The question here is at which pressure the shortest interatomic distance of Mg3SnO (Pm-3m) reaches 2.151 Å, within 0.005 Å. We answer it with PBE calculations in the unnamed code. Only a fixed set of settings is available for runs, namely -2, -1, 0, 0.3, 0.7, 1.5, 3, 5, 7.5 and 10 GPa.

We start at 0 GPa and get 2.195 Å. Given that pressure usually brings the atoms closer together, and with the last value too high, the search moves on to 1.5 GPa. That run gives 2.180 Å. The last two runs, joined by a straight line, point to about 4.40 GPa. So we take 5 GPa, the closest available setting, which gives 2.150 Å. The target of 2.151 Å is met within the tolerance, and the search ends here.